Here the question is which of 12 crystals of space group R3m has a minimum optical phonon frequency of 20.61 cm⁻¹, within 2.00 cm⁻¹. To answer it, I calculate the minimum optical phonon frequency with r2SCAN in the unnamed code, one crystal at a time. The following table lists the mean nearest-neighbour distance for every candidate, as known from earlier calculations.

```
candidate,mean nearest-neighbour distance (Å)
Ga5SbAs3P,2.4432
Zn5Cd2Te6S,2.6187
Al2SbP,2.4535
Al7Sb3As4,2.5124
Ga7Sb3As4,2.5025
Zn5Cd2S7,2.3571
YSc3GaN5,2.2481
AlInCdO4,1.9934
In7Sb3As4,2.6931
AgCSN,1.5445
In2AsN,2.2968
ZnGeN2,1.8691
```

Within crystals of space group R3m, the earlier data show that a larger mean nearest-neighbour distance usually means a lower minimum optical phonon frequency. This guides which crystal I look at next.

My first calculation is for YSc3GaN5, and it gives 84.63 cm⁻¹.

To bring the value down, I go to a crystal with a larger mean nearest-neighbour distance: Zn5Cd2Te6S (2.6187 Å). It gives 19.75 cm⁻¹.

So this is the crystal the search was after, and I stop here.